Locating a desired minimum direct gap among crystals that contain aluminium

We sought, among 11 crystals that contain aluminium, one with a minimum direct gap of 1.387 eV, within 0.100 eV. The minimum direct gap was calculated for one candidate at a time, using PBE in GPAW.

Below, the candidates are listed together with their volume per atom, taken from earlier calculations.

```
candidate          volume per atom (Å³)
Al2SnO5 (P-1)                    10.996
AlIn4AsP4 (Cm)                   25.654
Al2GaInN4 (P-42m)                12.244
Al6SbAs4P (Cm)                   24.089
Al5CuS8 (F-43m)                  18.024
CsAlO2 (Fd-3m)                   17.447
AlIn2P3 (P3m1)                   24.394
Al4SbAs3 (Amm2)                  25.140
ScAlN2 (Pna2_1)                  12.346
RbAlO2 (Fd-3m)                   16.889
GaAl3As4 (Pm)                    23.681
```

In earlier results for crystals that contain aluminium, those with a larger volume per atom were mostly found to have a smaller minimum direct gap, and the candidates were selected accordingly.

Starting with AlIn2P3, we obtain a minimum direct gap of 1.073 eV. Being too low, the value calls for a smaller volume per atom. For GaAl3As4, with 23.681 Å³, the result is 1.054 eV. This step, to GaAl3As4, went against the rule of thumb, indicating that the volume per atom alone does not decide. The search was continued. With the value below the target, we turned to Al5CuS8, whose volume per atom is smaller at 18.024 Å³, giving 1.430 eV. Accordingly, this is the crystal being sought, found after three runs.